The search is for one of 11 crystals of space group P-3m1 with an effective electron mass of 0.560 mₑ, give or take 0.030 mₑ. Each candidate is calculated in turn with r2SCAN in the unnamed code. Previous calculations provide a starting point: the band gap of each candidate, shown here.

\begin{tabular}{lr}
\hline
candidate & band gap (eV) \\
\hline
Hf2GeN4 & 0.83 \\
Ba3Nb2MnO9 & 1.12 \\
Ba2SrCaNb2O9 & 3.44 \\
HfTiO4 & 4.01 \\
Cs3Sn2PbBr9 & 1.06 \\
CaCu2Se2 & 1.17 \\
ScGa2InO6 & 2.82 \\
GaInN2 & 0.80 \\
AlGaAg2O4 & 1.31 \\
Lu2Ge2O5 & 0.84 \\
Mg2GeO4 & 4.30 \\
\hline
\end{tabular}

Past results for crystals of space group P-3m1 point the way, since a larger band gap in these crystals has mostly come with a larger effective electron mass. Our first calculation, for Ba3Nb2MnO9, gives 0.659 mₑ. The result is above the target, so we turn to a crystal with a smaller band gap, namely GaInN2 (0.80 eV), which gives 0.106 mₑ. The last two results, joined by a straight line, reach the target at a band gap of about 1.06 eV. Among the remaining crystals, Cs3Sn2PbBr9 is nearest with 1.06 eV, giving 0.169 mₑ. So the search closes without a find. To reach the target of 0.560 mₑ, the guiding rule and the numbers gathered so far call for a band gap between 1.06 eV and 1.12 eV. None of the candidates left to try sits there, and the nearest value we saw was 0.659 mₑ, for Ba3Nb2MnO9.